Our question concerns Zn3Al2Pd3 (Pmm2): what pressure brings its change in volume per atom to -2.3 %, give or take 0.3 %? To find out, we run PBE calculations in GPAW. For this task, the runs have been set up at 3, 6, 9 and 12 GPa and at no other settings.

Our first run is at 6 GPa, and it comes out at -4.2 %.

Because the result is too low and a single run says nothing about the direction, we add a run at 3 GPa. The result is -2.3 %. This lies within the tolerance of the target, so the search ends here.